Search over the biaxial strain in the (110) plane for a target in-plane stress of ZnAl2Se4 (I-42m)

The aim was to find the biaxial strain in the (110) plane at which the in-plane stress of ZnAl2Se4 (I-42m) reached 1.08 GPa within 0.20 GPa. This was determined from PBEsol+U calculations in VASP. The grid of settings comprised -2, -1, +1 and +2 % only.

The first run, at -2 %, gave -2.24 GPa.

The result was too low. It is known that more stretching needs more tensile stress. The search therefore moved to +1 %, and this run gave 1.00 GPa. The value was within the tolerance, and the search was complete after two runs.